The aim is to determine at which thickness of a film with (11-20) faces the electron affinity of Zn3HgS4 (P3m1) reaches 4.11 eV, within 0.02 eV. This is addressed with calculations at the PBEsol level in Quantum ESPRESSO. Calculations are available only at 3.9, 5.8, 7.7 and 9.6 Å.

The search begins at 3.9 Å, where the result is 3.68 eV.

A value that is too low at the very edge of the range leaves only one direction open. Accordingly, 7.7 Å is tried next, with a result of 4.11 eV.

The value is thus close enough to the target of 4.11 eV, and the search concludes.